The 10 crystals of space group P-3m1 are searched for a bulk modulus of 46 GPa, within 1 GPa, by calculating one candidate at a time with PBE+D3(BJ) in VASP. Earlier calculations give the following values of volume per atom for the candidates:

```
candidate	volume per atom (Å³)
Al2S3	18.148
Sn3PbI8	40.596
PtIrO4	11.940
ZrTiS4	19.938
GaInSe2	26.930
GaInTeSe	29.570
BiSe	29.114
In2Se2S	24.629
Ga2S3	18.921
Ga2SeS	22.963
```

Among crystals of space group P-3m1, those with a larger volume per atom have mostly had a lower bulk modulus in earlier results, and the choice of candidates follows this.

First candidate: PtIrO4, giving 80 GPa. To bring the value down, GaInSe2 with a larger volume per atom (26.930 Å³) is calculated next: 28 GPa. By a straight line through the last two results, the target lies at a volume per atom of about 21.741 Å³. Ga2SeS (22.963 Å³) is nearest and yields 33 GPa. Since the value is too low, the search moves to a smaller volume per atom: Al2S3 (18.148 Å³), giving 47 GPa. The result is within the tolerance, and this crystal is the one sought.